At which pressure does the band gap of YAlO3 (P3m1) reach 3.941 eV, within 0.020 eV? This was determined by rSCAN calculations in Quantum ESPRESSO. All calculations start from structures relaxed with PBEsol. The available settings are limited to 0, 2, 4 and 6 GPa.

A first calculation at 0 GPa gives a value of 3.560 eV. The value from the first run, taken at an end of the range, was too low. Since the search cannot go further in that direction, it proceeds to 4 GPa, where the value is 3.830 eV. A linear estimate from the last two results places the target near 5.6 GPa, so the next run is made at 6 GPa, yielding 3.941 eV. This agrees with the target of 3.941 eV within the tolerance, and the search ends after three runs.